We are looking among 13 films with (11-20) faces for one with an ionisation energy of 5.240 eV, give or take 0.040 eV. Candidates are calculated one by one with r2SCAN in VASP.

Earlier calculations give the following band gap for each candidate.

```
candidate,crystal structure,film,band gap (eV)
GaAgO2(11-20),R-3m,4.5 Å,1.2
MgCdS2(11-20),R3m,6.1 Å,2.8
Mg2TeSe(11-20),–,"8 Å, Te at the surface",3.3
ZnIn4P4S(11-20),R3m,4.1 Å,2.0
GaInSbP(11-20),P3m1,4.2 Å,1.6
Al4Sb3As(11-20),R3m,8.5 Å,1.1
MgZnTe2(11-20),P3m1,8.8 Å,2.8
Al2SbP(11-20),R3m,8.3 Å,1.2
CsGeCl3(11-20),R3m,7.7 Å,3.6
In3AsP2(11-20),P3m1,4.3 Å,2.0
MgZn2Se3(11-20),P3m1,6.1 Å,2.7
Ga2BAs3(11-20),P3m1,7.7 Å,1.0
CdHgS2(11-20),R3m,6.2 Å,1.6
```

Earlier work on films with (11-20) faces gives a useful rule of thumb: larger band gap, mostly higher ionisation energy. That is what steers the next pick.

For the first candidate, MgZnTe2(11-20), the ionisation energy is 5.866 eV.

Too high. Next is GaAgO2(11-20), whose band gap is smaller at 1.2 eV, and it gives 5.432 eV.

The result is above target, so a smaller band gap is called for. Ga2BAs3(11-20) has 1.0 eV and comes out at 5.216 eV.

This is the crystal we were looking for, so the search stops after three runs.